**A screen of films that contain iron for a chosen net spin moment per atom**

Among 9 films that contain iron, the workflow searches for one with a net spin moment per atom of 2.3 μB within 0.1 μB. The net spin moment per atom is obtained from r2SCAN calculations in the unnamed plane-wave code, one candidate at a time. The crystal structures used here were relaxed beforehand with PBEsol.

The following table gives the density of states near the Fermi level of the candidates, as obtained in earlier calculations.

```
candidate	crystal structure	film	DOS within 0.2 eV of the Fermi level (states/eV per atom)
Fe2Ni(100)	C2/m	6.1 Å	0.8
Fe2O3(0001)	R-3c	4.4 Å	0.5
Fe5CoNi2(010)	Cmm2	9.6 Å	0.7
ThFe2SiC(100)	Cmcm	7.7 Å	0.6
Mn5Fe3Ru2B10(100)	–	7 Å, Ru at the surface	0.4
Fe3Pt(111)	–	8 Å, Pt at the surface	1.1
Fe6NiPt(111)	–	8 Å, Ni at the surface	1.1
FeCoRu(010)	–	8 Å, Ru at the surface	0.9
MnFe2Co(110)	P4/mmm	5.9 Å	0.8
```

In earlier results for films that contain iron, the net spin moment per atom mostly rises with the density of states near the Fermi level, so that a higher density of states near the Fermi level goes with a larger net spin moment per atom. The candidates are chosen accordingly.

1. For the first candidate, Fe2Ni(100), the calculation gives 2.1 μB.
2. Because the value is too low, the search turns to FeCoRu(010), which has a higher density of states near the Fermi level (0.9 states/eV per atom). The calculation gives 1.8 μB.
3. With FeCoRu(010), the result moved away from the target instead of toward it. The density of states near the Fermi level is a useful guide but not a complete one, and the search continues. Since the value is too low, a candidate with a higher density of states near the Fermi level is chosen next. This is Fe3Pt(111), whose density of states near the Fermi level is 1.1 states/eV per atom, and its result is 2.3 μB.

This crystal is the one that was looked for, so the search ends here.